The aim is to identify, among 8 crystals of space group P-62m that contain fluorine, a crystal whose density is 8.09 g/cm³ within 0.20 g/cm³. Calculations with PBE in VASP 6.6.1 are performed on one candidate at a time.

The mean atomic mass of each candidate is already known and is listed in the following table.

```
candidate,mean atomic mass (u)
HfF5,45.6
SnF5,35.6
SnF3,43.9
Li3F,10.0
Ta2AlF3,74.3
K3BaF5,38.8
Si5F,26.6
Y3TaF2,80.9
```

In crystals of space group P-62m that contain fluorine, a higher mean atomic mass has usually been associated with a higher density. This observation, limited to crystals of space group P-62m that contain fluorine, guides the order in which candidates are examined. For SnF5, the first candidate, the density is found to be 5.42 g/cm³. Since the value falls short of the target, the search turns to a crystal with a higher mean atomic mass, namely Ta2AlF3 (74.3 u). The result is 7.98 g/cm³. The value lies within the tolerance of the target, and the crystal sought has been identified after two runs.